**Finding the biaxial strain in the (100) plane that gives Co2NiSi6 (I4/mmm) the wanted volume per atom**

We need the biaxial strain in the (100) plane that brings the volume per atom of Co2NiSi6 (I4/mmm) to 13.226 Å³, within 0.020 Å³. Runs are made with PBE in VASP 6.6.1. The run grid is fixed at -1, 0, +1 and +2 %. Points between these settings cannot be run.

The first run is at +1 %. It gives 13.080 Å³. Current result: too low. From physics, stretching a crystal usually gives it more volume. So the search moves to +2 %. Result: 13.224 Å³. This is within the tolerance. The search ends after two runs.